# Locating a desired degree of spin polarisation near the Fermi level among crystals with the rock-salt structure

Calculations with PBE in FLEUR, performed for one candidate at a time, were used to find which of 9 crystals with the rock-salt structure has a degree of spin polarisation near the Fermi level of 76.72 %, within 2.00 %. Structural relaxation had been carried out beforehand with PBEsol.

Each candidate's mean atomic mass, known in advance, appears in the table below.

| candidate | mean atomic mass (u) |
|---|---|
| TmAs | 122 |
| TmP | 100 |
| TmN | 91 |
| FeTe | 92 |
| TmSb | 145 |
| MnSe | 67 |
| CoO | 37 |
| CrP | 41 |
| HoBi | 187 |

For crystals with the rock-salt structure, earlier results indicate that the degree of spin polarisation near the Fermi level is mostly higher where the mean atomic mass is higher. This served as a guide in the search.

We began with TmP, whose degree of spin polarisation near the Fermi level comes out as 91.82 %.

Next, MnSe was chosen for its lower mean atomic mass of 67 u, since the previous value was too high. It yields 22.12 %.

Following the linear estimate of about 93 u for the mean atomic mass, the next candidate was FeTe (92 u), which yields 76.06 %.

Accordingly, this is the crystal being sought, found after three runs.